For CdTe (wurtzite), we look for the pressure that gives a lattice parameter c of 7.395 Å, to within 0.010 Å. Each run is an r2SCAN calculation in VASP 6.6.1. We can carry out runs at 0, 1.5, 3, 4.5 and 6 GPa and at no other settings.

We begin at 0 GPa and obtain 7.597 Å. So far the value is too high. Physics gives a clear hint here: pressure usually shortens the lattice parameters. Following that hint, we move to 1.5 GPa and obtain 7.517 Å.

The last step went the right way but not far enough, so we go on to 3 GPa. This gives 7.449 Å. By a straight-line estimate from the two latest runs, we need about 4.2 GPa. The closest setting is 4.5 GPa, which gives 7.392 Å. This result lies within the tolerance, which completes the search.

The table below lists all runs described above, in the order in which they were carried out.

```
pressure (GPa)  c (Å)
0               7.597
1.5             7.517
3               7.449
4.5             7.392
```